Goal: the biaxial strain in the (010) plane at which the density of Co5Cu (P2/m) reaches 9.033 g/cm³, within 0.040 g/cm³. Calculations with PBEsol in VASP 6.6.1 answer this. At present, runs can be done only at -3, -1.5, 0, +1.5 and +3 %.

The first run, at 0 %, gives 9.417 g/cm³.

So far the result is too high, and stretching a crystal usually lowers its density. The search therefore moves to +3 %, giving 9.045 g/cm³.

This meets the target: +3 %, with 9.045 g/cm³, after two runs.